We determine, through calculations with PBEsol in VASP, the biaxial strain in the (001) plane at which the in-plane stress of Mn3NiN (P-4m2) equals −4.746 GPa within 0.900 GPa. Only the settings -2.4, -1.2, +1.2 and +2.4 % were available for the calculations, and any answer must be drawn from them.

We begin at −2.4 %, which yields −9.832 GPa. The value so far was too low. Because more stretching needs more tensile stress, the next run used +1.2 %, which gave 4.253 GPa. From the last two runs, a linear estimate puts the target at roughly −1.1 %. At −1.2 %, the closest setting available, the result is −4.708 GPa. This meets the target of −4.746 GPa within the tolerance, and the search stops.

The following table summarizes each of the runs described above, listed in the order they were made.

```
strain (%)  in-plane stress (GPa)
−2.4                       −9.832
1.2                         4.253
−1.2                       −4.708
```